Among 10 crystals of space group I-4, we looked for one with a band gap of 0.401 eV, within 0.080 eV. The band gap was calculated with AM05 in VASP 6.6.1, candidate by candidate. Each candidate had a formation energy from previous calculations. These values are listed below.

```
candidate  formation energy (eV/atom)
ScPS4                         -0.7415
Ga2CdTe4                      -0.3468
Ga4Ge2SeS                     -0.2702
Na2AlGaS4                     -1.0254
InPS4                         -0.3467
AlGaAu2S4                     -0.4188
AlGaAg2S4                     -0.5772
Ga2CdSe4                      -0.6056
Ga2CdS4                       -0.6502
GaInHgTe4                     -0.2804
```

Among crystals of space group I-4, a higher formation energy had mostly gone with a smaller band gap in earlier results. We used this to choose. A first calculation on ScPS4 gave a band gap of 1.505 eV. This was too high. We picked AlGaAu2S4, with a higher formation energy of -0.4188 eV/atom. The result was 0.379 eV. That result lay within the tolerance. This was the crystal looked for, found after two runs.